For Al3Cu (R-3m), the biaxial strain in the (11-20) plane is sought at which the volume per atom equals 15.228 Å³ to within 0.010 Å³. The runs were made in UPET with PET-OMat-S. Runs are possible at 0, +0.5, +1 and +1.5 % and at no other settings.

A first run was made at 0 %, giving 15.040 Å³. The result so far is too low. Given that stretching a crystal usually gives it more volume, the appropriate next setting is +0.5 %, and the value obtained with it is 15.098 Å³. A straight line through the last two runs reaches the target at about +1.62 %. The nearest available setting, +1.5 %, was run next and gave 15.233 Å³. The tolerance is met, so the search is ended here.